### Searching crystals that contain indium for a chosen minimum direct gap

The question: which of 12 crystals that contain indium has a minimum direct gap of 2.4 eV, within 0.1 eV? The minimum direct gap is calculated with vdW-DF-cx in SIESTA 5.4.2, for one candidate at a time. The structures were relaxed beforehand with PBEsol. The mean atomic mass of each candidate is known in advance. Here it is.

```
candidate           mean atomic mass (u)
InAlN2 (R3m)                          42
GaIn3N4 (P6_3mc)                      59
GaInO3 (R3c)                          47
ScInN2 (Pmma)                         47
ScInN2 (R-3m)                         47
In2O3 (Pbcn)                          56
ScInN2 (C2/m)                         47
Al4GaIn7N12 (P3m1)                    48
InPO4 (P3_121)                        35
Sc3In2N5 (R-3m)                       43
InAgO2 (R-3m)                         64
AlInO3 (R3c)                          38
```

Among crystals that contain indium, a higher mean atomic mass mostly goes with a smaller minimum direct gap. We use this to choose the next candidate.

Our first choice is ScInN2 (C2/m). The calculation gives 1.5 eV.

A lower mean atomic mass should bring the value up. So we try AlInO3, at 38 u. The result is 2.4 eV.

So this crystal is the one sought. We stop here.